**A search over crystals of space group Pm-3m for a given density**

We search 8 crystals of space group Pm-3m for one whose density equals 3.231 g/cm³ within 0.300 g/cm³. Each candidate requires a calculation with PBEsol, carried out in the unnamed code.

The following table gives the known mean atomic mass of every candidate.

| candidate | mean atomic mass (u) |
|---|---|
| Ge | 72.6 |
| Zr | 91.2 |
| Tl | 204.4 |
| Na | 23.0 |
| Sc | 45.0 |
| Sr3SnO | 79.5 |
| Hg | 200.6 |
| Co4N | 49.9 |

For crystals of space group Pm-3m, earlier results indicate that a higher mean atomic mass mostly goes with a higher density, and the choice of candidates is guided by this.

1. The first candidate is Ge, and its density comes out as 6.358 g/cm³.
2. Too high. We move to a lower mean atomic mass and take Na, whose mean atomic mass is 23.0 u. The result is 0.987 g/cm³.
3. A linear estimate from the last two results suggests a mean atomic mass of about 43.7 u. The closest remaining candidate is Sc, at 45.0 u, which yields 3.030 g/cm³.

Since this is within the tolerance, this crystal is the one that was looked for.